## Matching a target density within a set of crystals that contain oxygen

The question here is which of 10 crystals that contain oxygen has a density of 4.52 g/cm³, within 0.10 g/cm³, where the density is calculated with HSE06 in VASP one candidate at a time.

Below, each candidate is shown with its mean atomic mass, known beforehand.

| candidate | structure | mean atomic mass (u) |
|---|---|---|
| Li2Ga2TeO3 | C2 | 41.12 |
| SiO2 | P4_12_12 | 20.03 |
| CaSi2O5 | C2/c | 22.03 |
| AgNbO3 | P4mm | 49.75 |
| SrRu2O6 | P-31m | 42.86 |
| Ba3PbO4 | Amm2 | 85.40 |
| Ba2ScTaO6 | Fm-3m | 59.66 |
| ZrSnO4 | I4_1md | 45.66 |
| Bi2O3 | P-3m1 | 93.19 |
| Zr3HfO8 | I-42m | 48.35 |

To pick candidates, we rely on what earlier results for crystals that contain oxygen show: those with a higher mean atomic mass mostly also have a higher density.

The search begins with Ba2ScTaO6, at 7.12 g/cm³. The target lies below this value. The next crystal should have a lower mean atomic mass, and Li2Ga2TeO3, at 41.12 u, is chosen. Its result is 3.96 g/cm³. A linear estimate based on the last two results points to a mean atomic mass of about 44.41 u. Among the candidates still open, ZrSnO4 (45.66 u) is nearest, giving 6.09 g/cm³. The linear estimate from the last two results is a mean atomic mass of about 42.31 u, so we take SrRu2O6, whose mean atomic mass of 42.86 u is nearest among those left. It gives 5.24 g/cm³. The search is closed without a match. In the course of four runs, the computed results and the search rule together indicated that the crystal we want should have a mean atomic mass between 41.12 u and 42.86 u, yet none of the candidates still left to try has a mean atomic mass in that span. The closest we came was with Li2Ga2TeO3, at 3.96 g/cm³.